The goal is to find, among 8 crystals with the wurtzite structure, one with a density of 5.5 g/cm³ ± 0.2 g/cm³. Each candidate is calculated with SCAN+rVV10 in VASP. Known values of the mean atomic mass for the candidates:

```json
[
  {"candidate": "HgSe", "mean atomic mass (u)": 139.78},
  {"candidate": "GaN", "mean atomic mass (u)": 41.87},
  {"candidate": "CdO", "mean atomic mass (u)": 64.20},
  {"candidate": "MgS", "mean atomic mass (u)": 28.18},
  {"candidate": "HgS", "mean atomic mass (u)": 116.33},
  {"candidate": "AsS", "mean atomic mass (u)": 53.49},
  {"candidate": "MnO", "mean atomic mass (u)": 35.47},
  {"candidate": "ZnO", "mean atomic mass (u)": 40.69}
]
```

For crystals with the wurtzite structure, earlier results link a higher mean atomic mass to a higher density in most cases. This trend guides which candidate is tried next.

We start with CdO. Its density comes out as 6.6 g/cm³. The result is above the target. We move to a lower mean atomic mass and try ZnO (40.69 u), which gives 5.8 g/cm³. A straight line through the last two results puts the target at a mean atomic mass of about 31.87 u. Of the remaining candidates, MnO comes nearest (35.47 u) and gives 4.4 g/cm³. No untried candidate has a mean atomic mass between 35.47 u and 40.69 u, which is where the results and the search rule place the wanted crystal. The search therefore stops after three runs. Of all results, the one for ZnO came closest, at 5.8 g/cm³.